Among 12 crystals with the cubic perovskite structure, a crystal is sought whose shear modulus lies within 4 GPa of 85 GPa. The shear modulus is obtained candidate by candidate from SevenNet-0 calculations in SevenNet 0.13.0. For each candidate, the mean nearest-neighbour distance has been determined in earlier calculations. These values are as follows.

| candidate | mean nearest-neighbour distance (Å) |
|---|---|
| LuCuO3 | 2.0271 |
| RbZnF3 | 2.2681 |
| CsCdBr3 | 3.0410 |
| CsCdI3 | 3.2707 |
| KMgF3 | 2.1952 |
| BaGeO3 | 2.1570 |
| BaTiO3 | 2.1849 |
| CaGeO3 | 2.0519 |
| CsCdCl3 | 2.8919 |
| CsTlF3 | 2.5970 |
| TaCdO3 | 2.1758 |
| CsCdF3 | 2.4732 |

Earlier results for crystals with the cubic perovskite structure show that those with a larger mean nearest-neighbour distance mostly have a lower shear modulus, and this guides the choice of candidates.

1. The search started from CsCdI3, for which the calculated shear modulus is 8 GPa.
2. Because the result is too low, a candidate with a smaller mean nearest-neighbour distance followed, namely CsCdF3 with 2.4732 Å. The calculated value is 23 GPa.
3. The last result is too low, so a crystal with a smaller mean nearest-neighbour distance was taken next: LuCuO3, with a mean nearest-neighbour distance of 2.0271 Å. It gave 84 GPa.

As this agrees with the target of 85 GPa, the crystal in question is the one sought, found after three runs.